## Finding a crystal with a target electron affinity among films that contain potassium

To find an electron affinity of 1.28 eV, within 0.09 eV, among 13 films that contain potassium, I ran HSE06 calculations in VASP for one candidate after another. Before these calculations, the structures were relaxed with a different method, PBEsol.

Listed here is the band gap of each candidate, as obtained in earlier calculations.

| candidate | crystal structure | film | band gap (eV) |
|---|---|---|---|
| KHgSb(11-20) | P6_3/mmc | 9.6 Å | 1.415 |
| KCl(001) | rock salt | 6.2 Å | 6.151 |
| KHS(110) | P2_1/m | 9.5 Å | 4.235 |
| Cs2KI3(001) | – | 10 Å, Cs at the surface | 4.527 |
| RbKZn2P2(11-20) | – | 8 Å, Rb at the surface | 2.045 |
| KZnP(11-20) | – | 8 Å, K at the surface | 2.175 |
| KAgTe(100) | P4/nmm | 14.2 Å | 1.628 |
| KLaTiO4(100) | P4/nmm | 9.5 Å | 4.090 |
| KTi2AlO6(110) | Amm2 | 6.4 Å | 1.532 |
| Rb2KI3(001) | – | 10 Å, Rb at the surface | 4.949 |
| KMg3In2Bi3(100) | – | 7 Å, In at the surface | 0.498 |
| KH(110) | rock salt | 7.9 Å | 3.235 |
| KNa2Cl3(010) | Immm | 14.8 Å | 6.242 |

Among films that contain potassium, a larger band gap has generally gone together with a smaller electron affinity in earlier results. The selection here is guided accordingly.

1. For the first candidate, KCl(001), the electron affinity comes out as 1.06 eV.
2. Too low, so Rb2KI3(001) was next, as its band gap of 4.949 eV is smaller. The result was 1.21 eV.

This is the crystal in question, and the search ends after two runs.